## Screening films that contain silicon for a target minimum direct gap

The question is which of 10 films that contain silicon has a minimum direct gap of 3.36 eV, within 0.10 eV. We calculate the minimum direct gap with r2SCAN in the unnamed plane-wave code, one candidate at a time.

Previous calculations supply the mean nearest-neighbour distance of each candidate. They are summarised in the following table.

```
candidate          crystal structure                   film  mean nearest-neighbour distance (Å)
Cd2SiO4(010)                    Pbam                 14.6 Å                                1.916
Si2SO3(100)                        –  8 Å, S at the surface                                1.816
Zr2TaSiC4(11-20)                P3m1                  6.8 Å                                1.995
Cd2SiSnP4(100)                   I-4                  8.6 Å                                2.361
SiGeO4(010)                     Cmmm                 12.3 Å                                1.788
Sc2TiSiO7(010)                    Cm                 13.0 Å                                1.772
Si3N4(0001)                   P6_3/m                  7.3 Å                                1.672
Cu2SiS3(110)                  Cmc2_1                 16.3 Å                                2.157
ZrSiO4(001)                   I4_1/a                 13.1 Å                                1.729
Si3Ge2SnC2(11-20)               P3m1                  7.2 Å                                2.070
```

Among films that contain silicon, a larger mean nearest-neighbour distance has mostly gone together with a smaller minimum direct gap in earlier results. That trend helps decide which candidate to try next. We started with Sc2TiSiO7(010), which gives 4.29 eV. That is too high, so the next candidate should have a larger mean nearest-neighbour distance. We chose Cd2SiO4(010), whose mean nearest-neighbour distance is 1.916 Å, and it gives 1.11 eV. Drawing a straight line through the last two results, we expect the target at a mean nearest-neighbour distance of roughly 1.814 Å. Si2SO3(100), with 1.816 Å, is the nearest remaining candidate and gives 2.08 eV. The target lies higher, so we went to a crystal with a smaller mean nearest-neighbour distance: SiGeO4(010), at 1.788 Å, which gives 3.18 eV. The search has ended without a match. Taken together, the results so far and the rule that guided the search place the wanted crystal at mean nearest-neighbour distance between 1.772 Å and 1.788 Å, but none of the untried candidates falls in that range. The nearest result came from SiGeO4(010), at 3.18 eV.